Among 9 crystals that contain lanthanum, one with a density of 6.30 g/cm³ within 0.10 g/cm³ is sought. Candidates are calculated one after the other with PBE using GPAW 26.7.0. The following table lists the known mean atomic mass of each candidate.

\begin{tabular}{lrr}
\hline
candidate & structure & mean atomic mass (u) \\
\hline
LaMnO3 & cubic perovskite & 48.4 \\
Ca2LaTaO6 & I4/m & 49.6 \\
LaIrGe3 & I4mm & 109.8 \\
CsLaIrO4 & I4mm & 75.4 \\
LaInPdO4 & I4mm & 60.6 \\
BaLaAlO4 & I4mm & 52.5 \\
LaTiSbO6 & P312 & 44.9 \\
LaNi2Ge2 & I4/mmm & 80.3 \\
NaLaZr2O6 & P4/mmm & 44.0 \\
\hline
\end{tabular}

In selecting candidates, use is made of the observation, based on earlier results for crystals that contain lanthanum, that a higher mean atomic mass is mostly associated with a higher density. The first candidate is LaInPdO4, with a density of 7.26 g/cm³. The result is above the target, which points to a crystal with a lower mean atomic mass. For LaTiSbO6, with a mean atomic mass of 44.9 u, the value obtained is 5.36 g/cm³. A linear estimate from the last two results puts the target near a mean atomic mass of 52.7 u. The closest remaining candidate is BaLaAlO4 (52.5 u), which yields 6.25 g/cm³. The result matches the target of 6.30 g/cm³ within the tolerance, so this crystal is identified as the one sought.